We search 13 crystals of four elements for one with a formation energy of −1.0374 eV/atom, within 0.0900 eV/atom, and calculate the formation energy with PBEsol in VASP 6.6.1 for one candidate at a time.

The candidates and their volumes per atom, known from earlier calculations, appear in the table.

```
candidate          volume per atom (Å³)
Sc2GaInSe6 (R3)                   23.60
Si10GeSn4C (Cm)                   21.78
Sb2POF (P4/nmm)                   16.95
CaNbNO2 (P4mm)                    13.37
Li2TaVO6 (R-3)                     9.84
ZnAlGaO4 (Imma)                    9.94
Sr6BiAsN2 (Fm-3m)                 26.82
Hf2Nb2RuN5 (R3m)                  10.62
LuTa2AlO8 (Immm)                  11.54
SnPb4Te2S3 (C2/m)                 28.15
ZnCdWO4 (Pmc2_1)                  11.60
ZnCdCu2O4 (Pm)                    12.46
Li3TaNb2O9 (Cm)                   12.27
```

The choice follows a trend from earlier results for crystals of four elements: where the volume per atom is larger, the formation energy is mostly higher. The first candidate is Hf2Nb2RuN5, and its formation energy comes out at −1.2153 eV/atom. We are below the target and move to a larger volume per atom: ZnCdWO4, at 11.60 Å³, yields −1.4293 eV/atom. This time the rule of thumb fails: ZnCdWO4 moves the result away from the target. We keep in mind that volume per atom is not all that counts and go on. We are below the target and move to a larger volume per atom: CaNbNO2, at 13.37 Å³, yields −2.3499 eV/atom. Against the rule of thumb, CaNbNO2 takes us further from the target. The volume per atom is clearly not all that counts, and we go on. To bring the value up, we take Si10GeSn4C, a crystal with a larger volume per atom of 21.78 Å³. The result is 0.2641 eV/atom. By linear estimate from the last two results, the target lies near a volume per atom of 17.59 Å³. The closest remaining candidate, Sb2POF at 16.95 Å³, gives −0.9493 eV/atom. This crystal is the one the search looks for, so it ends here.